For MgIn2GeO6 (P-6m2), the pressure giving a band gap of 1.701 eV (within 0.010 eV) is determined by a series of HSE06@PBE runs in GPAW. Structures relaxed previously with LDA were used for these calculations. Calculations are available for 0, 2, 4, 6 and 8 GPa only.

The first calculation, at 0 GPa, results in 1.477 eV. Since the value at the extreme setting was already too low, the search is limited to the settings on one side. 4 GPa is tried next and gives 1.596 eV. A linear estimate from the last two runs places the target at about 7.5 GPa, so the nearest available setting, 8 GPa, is used. It gives 1.701 eV. The target is thus met within the tolerance after three runs.